**The minimum direct gap across crystals that contain oxygen: a search for one value**

Which of 10 crystals that contain oxygen has a minimum direct gap of 4.83 eV, within 0.10 eV? We calculate the minimum direct gap with PBE in VASP, one candidate at a time. Previous calculations supply the formation energy for all candidates, which the table shows.

| candidate | formation energy (eV/atom) |
|---|---|
| Li3SbO4 (Pmn2_1) | −1.8424 |
| HfTi3O8 (P3m1) | −3.1108 |
| Ca2HfTeO6 (C2/m) | −2.5532 |
| Ca2MgTeO6 (Fm-3m) | −2.2339 |
| YNbO4 (P2/c) | −3.2077 |
| Mg4ZnO5 (I4/mmm) | −2.4442 |
| Na6PbO5 (I4mm) | −1.2921 |
| LuIn3O6 (R3) | −2.0766 |
| CaMnO3 (I4/mcm) | −2.3016 |
| BaZrSi3O9 (P-6c2) | −3.0499 |

Earlier results on crystals that contain oxygen point to a trend: where the formation energy is higher, the minimum direct gap is mostly smaller. This trend guides the choice. We start with Li3SbO4, whose minimum direct gap comes out at 2.73 eV. Too low. A lower formation energy should help, so we try BaZrSi3O9 (−3.0499 eV/atom) and get 4.78 eV. So this is the crystal we want. The search takes two runs in total.